Here we search 8 point defects in crystals that contain oxygen for one with a change in volume per atom of 8.3 %, accepting a deviation of 0.3 %. The calculations, made one candidate at a time, use PBEsol in CP2K 2026.2. Earlier calculations have already given the distance to the site's neighbours of every candidate. These values are collected in the following table.

```
candidate  crystal structure                      defect  mean distance to neighbours (Å)
Bi2SeO2               I4/mmm  Au-doped, cell of 25 atoms                             2.57
CaMoO4                I4_1/a   W-doped, cell of 48 atoms                             1.79
LiTiO2                  R-3m                    14.3% Bi                             2.30
Pb3O4                   Pbam  Al-doped, cell of 28 atoms                             2.01
RuO2                P4_2/mnm   F-doped, cell of 24 atoms                             2.09
Sr2TiNbO6             P4/mmm                    8.33% As                             2.35
Ba3ZnN2O              P4/mmm   P-doped, cell of 28 atoms                             2.12
ReO3               ReO3 type                    11.1% Ta                             1.94
```

It helps to know a trend seen in earlier results for point defects in crystals that contain oxygen: a larger distance to the site's neighbours usually comes with a larger change in volume per atom. We rely on this trend when picking candidates. We begin with ReO3 with 11.1% Ta. Its change in volume per atom comes out as 1.2 %. We are below the target, so we look for a larger distance to the site's neighbours. The choice falls on LiTiO2 with 14.3% Bi, with 2.30 Å, which gives 8.3 %. With this result we have found the crystal we were looking for, and no further candidates need to be examined.